The task is to find the number of layers at which ZrSe2 (CdI2 type) has an electron affinity of 5.137 eV, to within 0.007 eV. The calculations use PBE+D3(BJ) in VASP 6.6.1. For this question, results exist at 1, 2, 3 and 4 layers only.

The first run, at 3 layers, gives 5.261 eV. Too high so far. A second point is needed to see the direction, and the run at 1 layer gives 5.141 eV. That result is close enough to the target of 5.137 eV, and no further runs are needed.